# Search over the pressure for a desired longitudinal speed of sound of ScS (rock salt)

We want to find the pressure at which ScS (rock salt) has a longitudinal speed of sound of 7.66 km/s, allowing a tolerance of 0.03 km/s. The calculations use PBEsol in VASP. The available settings for this search are 0, 2.5, 5 and 7.5 GPa, so the answer has to be taken from these alone.

A first calculation at 5 GPa gives a value of 7.51 km/s. The first value is too low. A run at 0 GPa is needed to establish the direction, and it gives 7.13 km/s.

From a straight line through the latest two values, the target falls at roughly 7.0 GPa. Running the nearest setting, 7.5 GPa, gives 7.68 km/s. This lies within the tolerance, which completes the search.

The complete set of runs, in order of execution, is given in the table that follows.

```
pressure (GPa)  longitudinal speed of sound (km/s)
5                                             7.51
0                                             7.13
7.5                                           7.68
```